Calculations with MACE at the MACE-MPA-0 level are used to find the share of Mg replaced by Cd at which MgO (rock salt) has a density of 7.9 g/cm³ ± 0.2 g/cm³. Calculations are available only at 0, 25, 50, 75 and 100 %.

The search starts at 50 %, which gives 5.8 g/cm³. Since the result falls short of the target and one run cannot show the trend, 0 % is tried next. Result: 3.5 g/cm³. A straight line through the last two runs reaches the target at about 96 %. The nearest available setting is 100 %, which gives 7.8 g/cm³. The result matches 7.9 g/cm³ within the tolerance. The search ends after three runs.